Target: a strain normal to the plane of 1.59 % for Pt2SiGe (Pmma), within 0.10 %. The biaxial strain in the (001) plane is varied, and each run is calculated with PBEsol in VASP 6.6.1. Results can be obtained for -2, -1, +1 and +2 %, but not for intermediate or other settings.

A first run at -1 % gives 0.76 %.

The result so far is too low. The search continues on the side indicated by the fact that a crystal that is stretched in a plane usually gets thinner across it, with -2 % giving 1.58 %. This is within tolerance of the target, 1.59 %, and the search ends after two runs.